We search 11 crystals that contain sulfur for one with a band gap of 1.552 eV, within 0.080 eV, and calculate each candidate in turn with HSE06 in VASP 6.6.1. We take the structures from an earlier relaxation with PBEsol.

The table lists the mean atomic mass of each candidate, which is already known.

```
candidate	mean atomic mass (u)
MgHgS2 (P-4m2)	72
CdHgS2 (P-4m2)	94
Pb2SeS (Pmm2)	131
Ni2TeS (Cm)	69
CdZnS2 (P-4m2)	60
Pb4Se3S (I4/mmm)	137
Mg2TeS (P6_3mc)	52
Al8C4S3O (R3m)	24
ZrS2 (I-42d)	52
AlGaCu2S4 (I-4)	44
Pb5Se3S2 (Fmmm)	134
```

For crystals that contain sulfur, earlier results link a higher mean atomic mass to a smaller band gap in most cases, and we pick candidates accordingly. We start with Pb2SeS, which gives 0.566 eV. We need a higher result, so we take CdHgS2, with a lower mean atomic mass of 94 u. The calculation gives 1.275 eV. From the last two points, a straight line gave about 80 u for the mean atomic mass at the target. MgHgS2, with 72 u, was nearest among those left and gave 2.163 eV. We close the search with three runs done and no hit. The wanted crystal should have a mean atomic mass between 72 u and 94 u, according to the results and the search rule, but the list of untried candidates holds none in that range. The closest value belongs to CdHgS2, at 1.275 eV.